We search 13 crystals that contain gallium for a volume per atom of 18.5 Å³, within 0.5 Å³, calculating one candidate at a time with PBE in GPAW.

For each candidate, the mean atomic mass is known in advance, as the following table shows.

| candidate | structure | mean atomic mass (u) |
|---|---|---|
| Ga2TeS | R-3m | 74.8 |
| Li4GaBSb2 | R-3m | 44.0 |
| Li4Ga3InSe8 | R3m | 61.5 |
| GaInSb2 | Pmn2_1 | 107.0 |
| Li2AlGaGe2 | F-43m | 42.6 |
| GaBO3 | R-3c | 25.7 |
| Al5Ga3As8 | P3m1 | 59.0 |
| ZrGa6W | C2/m | 86.7 |
| GaIn3SbAs3 | Pm | 95.1 |
| GaInBi2 | R-3m | 150.6 |
| ZnGa8Pt | C222 | 81.8 |
| Al2GaSb3 | P3m1 | 81.5 |
| AlGa5As5P | P3m1 | 65.1 |

For crystals that contain gallium, earlier results indicate that the mean atomic mass and the volume per atom mostly rise together, with a higher mean atomic mass going with a larger volume per atom. We let this guide the search.

AlGa5As5P is calculated first, and its volume per atom is 23.4 Å³. That is too high, so the next candidate should have a lower mean atomic mass: Li2AlGaGe2, with 42.6 u, which gives 18.4 Å³. We have therefore found the crystal in question and can stop here.